SrCaSn (Pnma): finding the share of Sn replaced by Ge that gives a chosen formation energy

For SrCaSn (Pnma), the formation energy depends on the share of Sn replaced by Ge. Runs with PBEsol in GPAW are used to find where it equals -0.6452 eV/atom, within 0.0040 eV/atom. Only the settings 0, 25, 50, 75 and 100 % can be computed.

The search starts at 0 %, where the value is -0.7126 eV/atom.

With the first run at the edge of the range and its value too low, one side of the range is closed. The next run is at 25 %. Its value is -0.6868 eV/atom.

A linear estimate from the last two runs puts the target near 65 %. We run at 75 %, the closest available setting, and obtain -0.6443 eV/atom.

This lies within the tolerance. The search ends here.